Here's the question. At what biaxial strain in the (10-10) plane does the minimum direct gap of LiNbO3 (R3c) reach 3.829 eV, within 0.009 eV? We answer it with r2SCAN calculations in VASP. The structures weren't relaxed with the same method. That was done beforehand with PBEsol. The choices are 0, +0.8, +1.6 and +2.4 %. Those are the only settings we can run.

Start with 0 %. It comes out at 3.911 eV.

Too high at the extreme setting. So we can drop that end and look only the other way. +0.8 % is next. The result is 3.834 eV. So the answer is +0.8 %, with 3.834 eV. We needed two runs to get there.